# NaF (rock salt): finding the volume per atom that gives a chosen pressure

The task is to find the volume per atom that gives NaF (rock salt) a pressure of −0.9 GPa, to within 0.2 GPa. The pressure is calculated with PBE0 in the unnamed plane-wave code. Runs are possible at 12.123, 12.397, 12.487, 12.541, 12.737 and 13.236 Å³ and at no other setting.

Starting at 12.541 Å³, we obtain −0.3 GPa.

The current value is too high. Since a smaller volume means a higher pressure, the setting should move accordingly. The next run uses 12.737 Å³. Its value is −1.0 GPa.

The result falls within the tolerance around the target. The search is complete after two runs.

The exact target of −0.9 GPa would lie at roughly 12.7090 Å³, by interpolation between the runs.